We search 10 crystals that contain lithium for one with a minimum direct gap of 3.393 eV. A deviation of up to 0.100 eV is accepted. Each candidate is calculated in turn with PBE in ABINIT 10.8.3.

For each candidate, earlier calculations provide the formation energy. The table collects these values.

```
candidate  structure  formation energy (eV/atom)
LiBiO2          R-3m                     -1.2658
Na3Li3As2       P3m1                     -0.4928
BaLiAs         P-6m2                     -0.9686
Li2ZrMoO6         R3                     -2.4400
LiAgF2        Pmn2_1                     -1.9225
Ca2Li2AsP       Pmm2                     -0.9126
LiNbO3          Cmcm                     -2.4620
Li2ZrTeO6         R3                     -2.0375
LiGaF4          R-3m                     -2.5217
NaLi6BiO6       R-3m                     -1.6336
```

Within crystals that contain lithium, crystals with a higher formation energy mostly show a smaller minimum direct gap. This comes from earlier results. It guides which candidate we try. The first candidate is LiGaF4. Its minimum direct gap comes out at 4.702 eV. This is above the target. A higher formation energy should help. Li2ZrTeO6 has a formation energy of -2.0375 eV/atom, and its result is 3.063 eV. This result is too low. A crystal with a lower formation energy is tried next. That is Li2ZrMoO6, with a formation energy of -2.4400 eV/atom. It gives 2.747 eV. Against the rule of thumb, Li2ZrMoO6 moved the value away from the target. The formation energy is therefore not the only thing that matters. The search proceeds. Since the result is too low, the next candidate has a lower formation energy. It is LiNbO3, whose formation energy is -2.4620 eV/atom. The calculation gives 3.407 eV. This value is close enough to 3.393 eV. The search is complete after four runs.